Problem: which of 10 crystals of four elements has a minimum direct gap of 1.2 eV, to within 0.1 eV? We calculate the minimum direct gap with r2SCAN in the unnamed plane-wave code, one candidate at a time. Previous calculations have already given the mean nearest-neighbour distance of all candidates, summarised below.

| candidate | structure | mean nearest-neighbour distance (Å) |
|---|---|---|
| K2TaAsO6 | Fm-3m | 2.040 |
| CsKNb2O6 | R3m | 2.063 |
| Y2ScInN4 | I-4m2 | 2.321 |
| Na4MgTe2Cl2 | I4/mmm | 2.770 |
| ZnCd3Hg2Te6 | P3m1 | 2.794 |
| LiIn2CuSe4 | I-4 | 2.488 |
| Al2In2As3P | Pm | 2.473 |
| ZnCd3HgTe5 | Cm | 2.764 |
| HfSi2SnO8 | I-4m2 | 1.705 |
| Al2GaIn2As5 | R3m | 2.489 |

For crystals of four elements, earlier results suggest a simple rule: a larger mean nearest-neighbour distance usually means a smaller minimum direct gap. We let this rule steer the search. Our first candidate, ZnCd3HgTe5, gives 0.8 eV. With the value too low, the next choice is Al2GaIn2As5, which has a smaller mean nearest-neighbour distance of 2.489 Å and gives 0.6 eV. Against the expected trend, Al2GaIn2As5 takes us further from the target. The mean nearest-neighbour distance alone does not decide the outcome, and we go on. As the value falls short of the target, the next candidate is chosen with a smaller mean nearest-neighbour distance. This is Y2ScInN4 (2.321 Å), which yields 1.2 eV. We have found the crystal we were looking for, after three runs.